### Finding the biaxial strain in the (0001) plane that gives GaIn3Te2Se2 (P3m1) a chosen band gap

Using PBE+D3(BJ) in VASP, we look for the biaxial strain in the (0001) plane that brings the band gap of GaIn3Te2Se2 (P3m1) to 0.406 eV, within 0.010 eV. Any answer must be taken from the settings that can actually be run, which are -1, -0.5, 0 and +0.5 %.

We start at 0 %, which gives 0.226 eV. That falls short of the target. To find out which way to go, we add a run at −0.5 %, and it gives 0.315 eV. A straight line through the last two runs reaches the target at about −1.01 %. The nearest available setting is −1 %, which gives 0.404 eV. That is within the tolerance, and the search is complete.

All of the runs above are collected in the following table, in the order in which they were made.

| strain (%) | band gap (eV) |
|---|---|
| 0 | 0.226 |
| −0.5 | 0.315 |
| −1 | 0.404 |